We search 8 crystals of space group P6_3mc for a volume per atom of 12.19 Å³, allowing 0.50 Å³. The candidates are calculated one after another with PBE+U, using VASP 6.6.1. We already know the mean atomic mass of each candidate. The values are these:

| candidate | mean atomic mass (u) |
|---|---|
| Rb6FeO4 | 58 |
| Na3Tl3FeO4 | 73 |
| Eu3Ho5Ga3Fe | 129 |
| Cs6NiO4 | 84 |
| Mn3Zn2SbO8 | 39 |
| Gd4Se3NCl3 | 90 |
| GdErNiSb2 | 125 |
| GdAl3BC2 | 39 |

In crystals of space group P6_3mc, as earlier results show, the volume per atom is mostly larger where the mean atomic mass is higher. This points to which candidate to take.

First, Eu3Ho5Ga3Fe is calculated. The result is 26.92 Å³.

To bring the value down, we pick a crystal whose mean atomic mass is lower: Rb6FeO4, at 58 u. The result is 26.02 Å³.

This is too high, so the next candidate should have a lower mean atomic mass: Mn3Zn2SbO8, with 39 u. It gives 11.92 Å³.

The search is therefore complete after three runs, and this crystal is the answer.